Our goal is a band gap of 1.83 eV, within 0.10 eV, among 10 crystals of space group Pmn2_1. We compute the band gap of one candidate after another with PBE0@PBE in GPAW. The structures come from an earlier relaxation with PBE.

The table lists the mean atomic mass of each candidate, which we already know.

| candidate | mean atomic mass (u) |
|---|---|
| In2TeSe | 109.05 |
| CsTlPb2Br6 | 123.11 |
| ZnCdO2 | 52.45 |
| TaNbO5 | 50.55 |
| GaInN2 | 53.14 |
| LiAgCl2 | 46.43 |
| TaNbS5 | 62.02 |
| SnSiO4 | 35.13 |
| YHO2 | 30.48 |
| GeSnO4 | 42.56 |

Among crystals of space group Pmn2_1, a higher mean atomic mass mostly goes with a smaller band gap, according to earlier results. This guides our next pick. For YHO2, our first candidate, the band gap is 7.19 eV. We need a lower value, so we choose In2TeSe, with a higher mean atomic mass of 109.05 u. Its result is 1.76 eV. So this is the crystal we want. The search takes two runs in total.